The aim is to find the biaxial strain in the (0001) plane that brings the volume per atom of Zr2Hf2C3N (R-3m) to 12.579 Å³, to within 0.020 Å³. Calculations use PET-OMat-S in UPET. We can run at -1, -0.5, 0, +0.5 and +1 % only.

At 0 %, the first result is 12.613 Å³.

Next comes -0.5 %, chosen because stretching a crystal usually gives it more volume and the value so far is too high. This run gives 12.523 Å³. Closest to 12.579 Å³ is 0 %, with 12.613 Å³, but it still lies outside the tolerance, as does its neighbour in the pair -0.5 % and 0 %. The target lies between their results. Drawing a straight line between them, it would be met at about -0.19 %.